## Setting the volume per atom of NaTaN2 (R-3m) by adjustment of biaxial strain in the (0001) plane

The objective is a volume per atom of 12.097 Å³ for NaTaN2 (R-3m), to within 0.040 Å³, by adjusting the biaxial strain in the (0001) plane. Each run is a PBEsol calculation in VASP. Calculations are available only at the following settings: 0, +1.5, +3 and +4.5 %.

An initial run is made at 0 % and gives 11.821 Å³. The value so far is too low. Since stretching a crystal usually gives it more volume, the next run uses +3 %, which gives 12.395 Å³.

From a straight line through the previous two points, the target should be reached at roughly +1.4 %. The next run, at +1.5 %, gives 12.107 Å³. The result is close enough to the target, and the search stops after three runs.